### Finding a target effective electron mass among crystals that contain antimony

The task was to find a crystal with an effective electron mass of 0.508 mₑ, within 0.020 mₑ, among 13 crystals that contain antimony. Calculations used PBE in GPAW, one crystal after another. Earlier work had computed the minimum direct gap for all candidates. The values follow.

| candidate | minimum direct gap (eV) |
|---|---|
| LiSbTe2 (R-3m) | 0.731 |
| Al2InSbAs2 (I-4m2) | 0.544 |
| ScPb2SbO6 (Fm-3m) | 2.694 |
| Sb2AsPO10 (C2) | 2.192 |
| Tl3SbS3 (R3m) | 1.569 |
| Al2Ga2Sb3As (Fmm2) | 0.402 |
| BiSb3Te4Se2 (Cm) | 0.515 |
| KSbS2 (R-3m) | 1.399 |
| K2LiSb (Cmcm) | 0.971 |
| Al3Ga2Sb2As3 (Cm) | 0.354 |
| Al4GaSbP4 (Cm) | 0.716 |
| SiSbAsO7 (P6_3) | 2.153 |
| K3SbS4 (Cmc2_1) | 2.147 |

We relied on a trend seen in crystals that contain antimony. Where the minimum direct gap was larger, the effective electron mass was mostly larger too. The next candidate was picked on that basis.

First came Al4GaSbP4. Its effective electron mass was 0.345 mₑ.

Below the target. A crystal with a larger minimum direct gap was needed. We took Tl3SbS3 (1.569 eV), which gave 0.368 mₑ.

The value fell short, so we moved to a larger minimum direct gap. Sb2AsPO10, at 2.192 eV, gave 0.526 mₑ.

The crystal matched the target. We stopped here.